Target: a band gap of 6.596 eV for BaLiF3 (cubic perovskite), within 0.005 eV. Variable: pressure. Method: PBEsol in CP2K. For this search, runs are limited to 0, 2, 4, 6 and 8 GPa.

At 8 GPa, the first calculation yields 6.663 eV. The first run used the outermost setting and gave a value that is too high. Only settings on one side remain, so the next run uses 6 GPa. It gives 6.646 eV. The last two runs define a straight line that meets the target at about 0.1 GPa. At 0 GPa, the nearest setting available, the result is 6.567 eV. By a linear estimate through the last two points, the target lies at about 2.2 GPa. The next run uses 2 GPa and yields 6.598 eV. The result matches 6.596 eV within the tolerance. The search ends here.